The target is a minimum direct gap of 3.66 eV, within 0.10 eV. There are 12 crystals that contain tin to choose from. Candidates are calculated one by one, using HSE06@PBE in GPAW 26.7.0. A separate method was used for the structures. They were relaxed with PBE first.

The table lists the mean atomic mass of each candidate. These values are already known.

```
candidate   structure  mean atomic mass (u)
KSn2BiO6         Amm2                  58.1
Cs2SnI4Br2       Imm2                 116.9
HfSi2SnO8       I-4m2                  40.1
CdSnO3           Pnma                  55.8
Sr3Hf2SnO9     P4/mmm                  58.8
BaSn2PbO6        Pmm2                  67.8
Cs2CaSnBr6     P4/mmm                  90.4
HfSn3O8         P-4m2                  55.2
SnSiO4           Cmmm                  35.1
Sr2HfSnO6       Fm-3m                  56.8
ZrSiSn2O8        C2/m                  40.4
Sn3Pb4Te7        C2/m                 148.4
```

Earlier results cover crystals that contain tin. In them, the minimum direct gap is mostly smaller where the mean atomic mass is higher. This helps decide which candidate to try.

1. First comes KSn2BiO6. Its result is 3.38 eV.
2. The value falls short. So the search moves to a lower mean atomic mass. Next is HfSn3O8, with 55.2 u. It yields 2.66 eV.
3. Against the rule of thumb, HfSn3O8 moved the result away from the target. The mean atomic mass is not the only factor. The search continues. Because the last result was too low, SnSiO4, with a lower mean atomic mass of 35.1 u, was calculated next and gave 3.73 eV.

This crystal meets the target of 3.66 eV. The search is complete.